# Search over strain along [100] under uniaxial stress for a chosen band gap of TiS3 (P2_1/m)

At which strain along [100] under uniaxial stress does the band gap of TiS3 (P2_1/m) come to 0.503 eV, within 0.007 eV? Calculations with r2SCAN+rVV10 in the unnamed code answer this. Results are available for -2.4, -1.2, 0, +1.2 and +2.4 %, and nowhere in between.

The first run, at −1.2 %, gives 0.525 eV. Too high so far. A single point cannot tell which way the value moves, so another run is made at +1.2 %, giving 0.456 eV. Following a straight line through the last two points, the target should be reached near −0.4 %. At 0 %, the closest available setting, the result is 0.488 eV. The search ends without a match. Results for the neighbouring settings −1.2 % and 0 % enclose the target of 0.503 eV, yet both fall outside the tolerance. Of the two, 0 % comes closest, at 0.488 eV. Linear interpolation places the target at about −0.5 %.